We want to find the biaxial strain in the (001) plane at which CoNiSi4 (P4/mmm) has a strain normal to the plane of −2.054 %, to within 0.200 %. The calculations are done with PBEsol in SIESTA. For this question, only the settings -2, -1, +1 and +2 % are open to us in the runs.

We start at −1 % and obtain 1.134 %. Known from physics: a crystal that is stretched in a plane usually gets thinner across it. With the current value too high, the search moves to +1 % and obtains −1.079 %.

A straight line through the two latest points gives about +1.9 %. We run the nearest available setting, +2 %, and get −2.158 %. The target is reached within the tolerance after three runs, and the search is complete.

For reference, all runs are collected in the following table in the order they were carried out.

\begin{tabular}{lr}
\hline
strain (\%) & normal strain (\%) \\
\hline
-1 & 1.134 \\
1 & -1.079 \\
2 & -2.158 \\
\hline
\end{tabular}